### Finding a crystal with a chosen volume per atom among crystals of space group P3m1

A volume per atom of 28.684 Å³, to within 0.500 Å³, is sought among 10 crystals of space group P3m1. Each candidate in turn is calculated with LDA in SIESTA 5.4.2.

The mean atomic mass of each candidate is already known and is listed below.

| candidate | mean atomic mass (u) |
|---|---|
| MgHg2S3 | 86.94 |
| Si5Sn | 43.19 |
| Cd4Pb2SeS5 | 91.94 |
| GaGe2BiTe5 | 118.00 |
| CdSiGe2Te5 | 102.64 |
| Bi5SbSe6 | 136.71 |
| TaBrN | 91.62 |
| TaNbP2 | 83.95 |
| GaNiCu | 63.99 |
| Hf3Ta3Ge2C4 | 105.97 |

Earlier results for crystals of space group P3m1 show that those with a higher mean atomic mass mostly have a larger volume per atom. This trend, which holds for crystals of space group P3m1, guides the choice of candidates. First, Hf3Ta3Ge2C4 is calculated, giving a volume per atom of 16.523 Å³. The result is below the target, which points to a crystal with a higher mean atomic mass. Bi5SbSe6, whose mean atomic mass is 136.71 u, gives 28.363 Å³. Being within the tolerance, this crystal satisfies the search, and no further candidates are examined.